You want to know which of 10 crystals of space group P4/mmm that contain nickel comes to a mean nearest-neighbour distance of 2.734 Å, give or take 0.006 Å. I work through them one at a time with PET-OMat-S in UPET 0.3.1.

Each candidate's mean atomic mass, already known beforehand, is in the table below.

```
candidate   mean atomic mass (u)
MnNi5Ir6                     125
NiRuSi2                       54
Ni4CuAgSn2                    80
NiTc                          78
MnNi3                         58
Hf5Co4Ni                     119
Y2NiSnO6                      45
Mn4Ga5Ni                      63
Ti4Co5Ni                      54
Al4Co2NiPt                    60
```

Among crystals of space group P4/mmm that contain nickel, a higher mean atomic mass mostly goes with a larger mean nearest-neighbour distance, according to earlier results. That guides which candidate I try.

I start with NiTc, which gives 2.559 Å.

That is too low, so I take a crystal with a higher mean atomic mass next: Hf5Co4Ni, whose mean atomic mass is 119 u. It gives 2.731 Å.

This lies within the tolerance, so the search ends with this crystal after two runs.